Using VASP with PBEsol+D3(BJ), we looked for the biaxial strain in the (0001) plane at which Al3Ga5Se8 (P3m1) attains a band gap of 0.90 eV, accepting results within 0.02 eV. All structures were taken from an earlier relaxation with r2SCAN+D3(BJ). Runs are available at -2, -1, 0, +1 and +2 % and at no other settings.

Beginning at +2 %, we find 0.74 eV.

Because the first run was already at a limit of the range and came out too low, the remaining choices all fall on one side. +1 % was next in line and produced 0.91 eV. This is close enough to 0.90 eV to satisfy the tolerance, and the search stops at this point.